**Looking for the biaxial strain in the (0001) plane that gives TiPbBi2O6 (R3) the wanted volume per atom**

Looking for the biaxial strain in the (0001) plane that puts the volume per atom of TiPbBi2O6 (R3) at 14.918 Å³ to within 0.007 Å³, using r2SCAN calculations in VASP. The available settings are limited to -1, 0, +1 and +2 %, and the answer must be sought among these.

At +1 % the first run comes out at 15.014 Å³.

The value so far is too high. Since stretching a crystal usually gives it more volume, the next run uses -1 %, which gives 14.905 Å³.

The target lies between the results at -1 % and +1 %, so next we tried 0 %, in between. It gives 14.940 Å³.

So the available settings skip over the target: -1 % and 0 % are adjacent, their results straddle 14.918 Å³, and both are outside the tolerance. Closest is -1 % at 14.905 Å³. Linear interpolation between them suggests about -0.6 %.